## Finding a target band gap among crystals that contain oxygen

We search 12 crystals that contain oxygen for a band gap of 0.89 eV within 0.10 eV, running SG4 in VASP on one candidate after another. Before these runs, HSE06 relaxes each crystal structure. Each candidate's mean atomic mass is already known and appears below.

| candidate | structure | mean atomic mass (u) |
|---|---|---|
| Ca8Bi3SbO2 | Amm2 | 78.67 |
| NbGaO4 | P2/c | 37.77 |
| Ta3NbGa4O16 | C2 | 48.78 |
| BiVO4 | I4_1/amd | 53.99 |
| Ca2SnO4 | Pbam | 37.55 |
| TaGaO4 | P2/c | 52.44 |
| TaNb3Ga4O16 | C2 | 41.44 |
| TaNbGa2O8 | P2 | 45.11 |
| AlAgO2 | P6_3/mmc | 41.71 |
| Sr2HfTiO6 | I4/m | 49.76 |
| Ca8Bi3AsO2 | Amm2 | 75.32 |
| Ca8Bi3PO2 | Amm2 | 72.18 |

The choice draws on earlier results for crystals that contain oxygen: where the mean atomic mass is higher, the band gap is mostly smaller.

Starting with Ca2SnO4, we obtain 2.93 eV. That is too high, so the next candidate has a higher mean atomic mass: Ca8Bi3PO2, at 72.18 u. It gives 0.90 eV. This crystal fits the target of 0.89 eV, and the search stops here.